Searching films with (110) faces for a target surface energy

Using PET-OMat-S+D3(BJ) in UPET 0.3.1, I calculate the surface energy of 14 films with (110) faces one at a time until one gives 2.36 J/m² within 0.09 J/m². For each candidate, the mean nearest-neighbour distance is available from earlier calculations:

| candidate | crystal structure | film | mean nearest-neighbour distance (Å) |
|---|---|---|---|
| HfSi2C3(110) | Cmc2_1 | 14.9 Å | 1.9013 |
| CaB6(110) | Pm-3m | 11.7 Å | 1.8440 |
| GaSb(110) | zinc blende | 17.3 Å | 2.6522 |
| RbBr(110) | CsCl type | 8.6 Å | 3.5474 |
| In2GeTe(110) | I-42d | 4.5 Å | 2.7173 |
| In4Se3(110) | Pnnm | 9.3 Å | 2.7414 |
| VCrO4(110) | Cmcm | 13.8 Å | 1.7705 |
| CuInS2(110) | I-42d | 5.8 Å | 2.2897 |
| HgS(110) | zinc blende | 18.7 Å | 2.5274 |
| InAs(110) | zinc blende | 6.5 Å | 2.6525 |
| Rb2ICl(110) | P4/mmm | 11.7 Å | 3.4663 |
| AlCuTe2(110) | I-42d | 8.5 Å | 2.5503 |
| LiPN2(110) | I-42d | 4.8 Å | 1.6862 |
| Mg2CdO3(110) | I4/mmm | 8.9 Å | 2.1275 |

Earlier results for films with (110) faces show that those with a larger mean nearest-neighbour distance mostly have a lower surface energy. I used this to choose among the candidates. My first calculation is for CuInS2(110) and gives 0.67 J/m². The result is too low. I move to a smaller mean nearest-neighbour distance and try LiPN2(110) (1.6862 Å), which gives 2.34 J/m². With this result, the search is complete. This is the crystal I was after.